Looking for the right band gap among crystals that contain titanium

Which of these 10 crystals that contain titanium has a band gap of 5.0 eV, within 0.2 eV? We find out by calculating band gap for one candidate after another with HSE03 in VASP. The geometries come from an earlier relaxation with PBEsol.

What we do know up front is the mean atomic mass of every candidate:

| candidate | structure | mean atomic mass (u) |
|---|---|---|
| TiNiSi | half-Heusler | 44.9 |
| BaTiO3 | P4mm | 46.6 |
| TiO2 | P6_3/mmc | 26.6 |
| PbTiO3 | P4mm | 60.6 |
| TiPtSi | Pnma | 90.3 |
| TiCO4 | P6_3mc | 20.6 |
| Ti2GaTlS6 | Pmm2 | 56.2 |
| SrTi2PbO6 | I4mm | 48.7 |
| Ti2N2O | Cmc2_1 | 27.9 |
| HfTiO4 | P2_1/m | 48.4 |

Looking at earlier results for crystals that contain titanium, we see that a higher mean atomic mass usually comes with a smaller band gap. That tells us where to look.

We start with TiNiSi, and its band gap comes out at 0.9 eV. Too low. Next is TiCO4, whose mean atomic mass is lower at 20.6 u, and it gives 4.9 eV. That's within the tolerance of the target, so we have found our crystal.